# Locating the pressure at which HgCdSe2 (P3m1) reaches a target mean nearest-neighbour distance

The aim is to find the pressure that brings the mean nearest-neighbour distance of HgCdSe2 (P3m1) to 2.6851 Å, within 0.0040 Å. We answer this with MACE-MPA-0 in MACE. The available settings are limited to 0, 1, 2, 3 and 4 GPa.

The search begins at 0 GPa, which gives 2.7067 Å. So far the result is too high. From physics, pressure usually brings the atoms closer together. This points to 1 GPa, and the run gives 2.6848 Å. This value is within the tolerance, which ends the search.